# Finding the strain along [1-100] under uniaxial stress that gives MgFeO2 (R-3m) a chosen volume per atom

I tried to determine the strain along [1-100] under uniaxial stress at which MgFeO2 (R-3m) reaches a volume per atom of 9.83 Å³, allowing a deviation of 0.01 Å³. All runs were done with PBE in GPAW 26.7.0. Only 0, +1, +2 and +3 % could be used as settings in my runs.

I began with a run at 0 %, which gave 9.79 Å³. Because stretching a crystal usually gives it more volume, and my value was too low, I tried +2 % next and obtained 9.88 Å³. I drew a straight line through my last two results, which crosses the target near +0.9 %. The nearest setting available was +1 %, giving 9.83 Å³. The result is within the tolerance, which ended the search after three runs.

I have collected every run in the following table, keeping the order in which they were done.

```
strain (%),volume per atom (Å³)
0,9.79
2,9.88
1,9.83
```